# A crystal with a chosen minimum direct gap among crystals of space group P2_1/c

The task is to find which of 15 crystals of space group P2_1/c has a minimum direct gap of 1.04 eV, within 0.10 eV. The minimum direct gap is calculated for one candidate at a time, with PBEsol in CP2K 2026.2. For each candidate, the volume per atom is known from previous calculations. The table collects these values.

```
candidate	volume per atom (Å³)
SrBiO3	15.933
K2SnCl6	28.203
TiGeO4	10.106
ZrHfO4	12.551
CsSb	47.113
ZrSe2	22.820
CaMgTe4	32.455
YTaO4	12.887
SiGeO4	8.796
BaMgTe4	36.077
KSb	38.408
HfSnO4	12.505
Ca2GeO4	14.341
ZrGeO4	11.249
ScTaO4	11.721
```

Earlier results for crystals of space group P2_1/c show a trend. Those with a larger volume per atom mostly have a smaller minimum direct gap. This guides the choice. The rule applies only to crystals of space group P2_1/c.

A first calculation for KSb gives 0.63 eV.

The value falls short. A smaller volume per atom should help. CaMgTe4 has 32.455 Å³ and gives 1.29 eV.

A linear estimate from the last two results points to a volume per atom near 34.710 Å³. The closest candidate left is BaMgTe4, with 36.077 Å³. Its result is 1.16 eV.

After three runs, the search stops. The wanted crystal should have a volume per atom from 36.077 Å³ to 38.408 Å³. That follows from the results and the rule used so far. No candidate left to try lies in this interval. The closest result is that of BaMgTe4, with 1.16 eV.